Screening crystals of space group C2 for a target minimum direct gap

Which of these 9 crystals of space group C2 has a minimum direct gap of 0.7 eV, within 0.1 eV? We calculate the minimum direct gap one candidate at a time, using PBEsol in GPAW with local orbitals. The mean atomic mass of each candidate is already known:

| candidate | mean atomic mass (u) |
|---|---|
| Ti3GeO8 | 28.7 |
| AuBiP2O7 | 52.7 |
| AuAsP2O7 | 40.5 |
| Al2CdTe2Se2 | 82.8 |
| Si3GeC2 | 30.2 |
| ZrHfSn2Se8 | 94.9 |
| GeC3O8 | 19.7 |
| AuSbP2O7 | 44.8 |
| Si3GeO8 | 23.7 |

Earlier results on crystals of space group C2 are used here. In that group, the minimum direct gap is mostly smaller where the mean atomic mass is higher.

The first run is on Si3GeO8. It gives 4.9 eV. Above target. Next candidate: ZrHfSn2Se8, whose mean atomic mass is higher at 94.9 u. Result: 0.8 eV. This is the crystal in question, and the search is done.